This page records a search for the strain along [0001] under uniaxial stress that brings the volume per atom of Cd5Hg3SeS7 (R3m) to 27.21 Å³ (tolerance 0.02 Å³), using PBE in VASP. Runs are possible at 0, +1.5, +3 and +4.5 % and at no other settings.

First run: 0 %, result 26.89 Å³. The result so far is too low. Since stretching a crystal usually gives it more volume, I moved to +3 %, which gives 27.22 Å³. The target of 27.21 Å³ is met within the tolerance, and the search stops.